Finding the share of Si replaced by Ga that gives Si5Ge2C3 (Cm) a chosen lattice parameter b

The aim is to find the share of Si replaced by Ga at which the lattice parameter b of Si5Ge2C3 (Cm) reaches 3.114 Å, within 0.010 Å. Calculations with r2SCAN in GPAW answer this. The available runs cover the settings 0, 6.67, 10 and 20 %. No other setting can be run.

Starting at 6.67 %, the calculation returns 3.227 Å.

Since the value is too high and one run gives no direction, the next run is at 20 %. It yields 3.111 Å.

This result lies within the tolerance, so the search ends here.